The target was a maximum zone-centre phonon frequency without LO shift of 169.11 cm⁻¹, within 20.00 cm⁻¹, among 10 crystals that contain zirconium. Each candidate was calculated separately with SevenNet-l3i5 in SevenNet.

Earlier calculations had already given the mean nearest-neighbour distance of every candidate. These values were as follows.

| candidate | structure | mean nearest-neighbour distance (Å) |
|---|---|---|
| Zr2Hf2C3N | R-3m | 2.2971 |
| ZrHfO4 | P-4m2 | 2.0785 |
| Zr2HfVN2 | Amm2 | 2.1235 |
| ZrSe2 | fluorite | 2.8739 |
| Sr3Zr2NbO9 | P4/mmm | 2.2367 |
| Ba3ZrTi2Se9 | P4mm | 2.7254 |
| ZrHf | R-3m | 3.1899 |
| ZrTiS3O | Amm2 | 2.2561 |
| NaYZr2O6 | Pmm2 | 2.0856 |
| ZrAlN2 | P-3m1 | 2.1768 |

The choice of candidates followed earlier results for crystals that contain zirconium, in which a larger mean nearest-neighbour distance mostly came with a lower maximum zone-centre phonon frequency without LO shift. ZrAlN2 was calculated first and gave 685.19 cm⁻¹. The result exceeded the target, and ZrSe2, whose mean nearest-neighbour distance was 2.8739 Å, was chosen for its larger mean nearest-neighbour distance. It gave 155.49 cm⁻¹. This crystal met the tolerance, and the search stopped after two runs.